SiC (P-6m2) and its minimum direct gap: a scan of biaxial strain in the (0001) plane

The aim is to find the biaxial strain in the (0001) plane at which the minimum direct gap of SiC (P-6m2) reaches 1.964 eV, to within 0.007 eV. This is determined from calculations with rev-vdW-DF2 in VASP 6.6.1. The settings open to calculation are limited to -1.5, -1, -0.5 and 0 %.

Starting at 0 %, the result is 1.821 eV. With the first result too low at an end of the range, only one side of the settings was left to try. Setting -1 % came next and yielded 1.919 eV. A straight line through the last two runs reaches the target at about -1.46 %. The nearest available setting is -1.5 %, which gives 1.968 eV. The result is within the tolerance, and no further runs are needed.